For FeCoC2O6 (R-3), we look for the biaxial strain in the (0001) plane that brings the volume per atom to 8.619 Å³, allowing a tolerance of 0.007 Å³. Each run is an LDA calculation in VASP. Only the following settings can be computed: -2.4, -1.6, -0.8 and 0 %.

We begin at 0 %, which gives 8.759 Å³.
The result is too high. Physics helps with the next choice here: stretching a crystal usually gives it more volume. Following this, we move to -0.8 %, which gives 8.711 Å³.
A straight line through the last two runs reaches the target at about -2.33 %. The nearest setting available is -2.4 %, which gives 8.620 Å³.
That lies close enough to the target of 8.619 Å³, and the search is complete after three runs.